## Finding a crystal with a given longitudinal speed of sound among crystals that contain aluminium

Calculations with MACE-MPA-0 in MACE 0.3.16 were used to find, among 8 crystals that contain aluminium, one whose longitudinal speed of sound is 4.8 km/s, within 0.1 km/s. One candidate was calculated at a time.

The mean nearest-neighbour distance of each candidate is known from earlier calculations and is listed below.

```
candidate    structure  mean nearest-neighbour distance (Å)
AlMo4Se8         F-43m                               2.4605
AlAg6As           Pmm2                               2.8751
AlGaAu            P4mm                               2.5826
Mn2AlGaPb2        P4mm                               2.7040
Al2GaIn3As6      P-4m2                               2.5443
Al2Os6C         P4/mmm                               2.3221
TiAl2Co            R3m                               2.5776
AlGaSbP             Pm                               2.4491
```

For crystals that contain aluminium, a larger mean nearest-neighbour distance has been found in earlier results to go mostly with a lower longitudinal speed of sound. The choice was guided by this.

First, AlGaAu was calculated, with a result of 3.1 km/s.

Too low a result was obtained, and the next candidate, Al2Os6C, was picked for its smaller mean nearest-neighbour distance of 2.3221 Å. Its result is 4.8 km/s.

This lies within the tolerance, and the search was stopped after two runs, with this crystal as the result.